This search goes through 13 crystals that contain carbon to find one with a bulk modulus of 144 GPa within 8 GPa. Candidates are calculated one by one using PET-MAD-S 1.6 in UPET 0.3.1.

Earlier calculations give the formation energy for each of the candidates, as listed below.

```
candidate	formation energy (eV/atom)
Nb2WCN2 (P3m1)	-0.887
Si4GeC5 (I-4m2)	-0.201
Lu6ZnPbC2 (P4/mmm)	-0.603
Ge7C (P-43m)	0.289
MgBe7C4 (P-43m)	-0.100
Nb4CS3 (P3m1)	-0.874
Nb3CN2 (P-3m1)	-1.001
Nb2VCN2 (C2)	-1.029
Ti2Mo2CN (Imm2)	-0.738
Ta2W2CN3 (Fmm2)	-0.741
Ta2W3CN4 (Cm)	-0.656
Ta3WC4 (C2/c)	-0.501
NbMoCN (Pmm2)	-0.678
```

The choice is guided by what earlier results show for crystals that contain carbon: where the formation energy is higher, the bulk modulus is mostly lower.

Our first candidate, Ta3WC4, gives a bulk modulus of 279 GPa. We are above the target. The next crystal, Ge7C, has a higher formation energy (0.289 eV/atom) and gives 81 GPa. A linear estimate from the last two results points to a formation energy of roughly 0.038 eV/atom. The closest candidate left is MgBe7C4, at -0.100 eV/atom, which gives 169 GPa. After three runs, the search ends without a match. Going by the results so far and the rule we used to choose candidates, the crystal we want should have a formation energy between -0.100 eV/atom and 0.289 eV/atom, but none of the untried candidates falls in that range. The closest result was the one for MgBe7C4, at 169 GPa.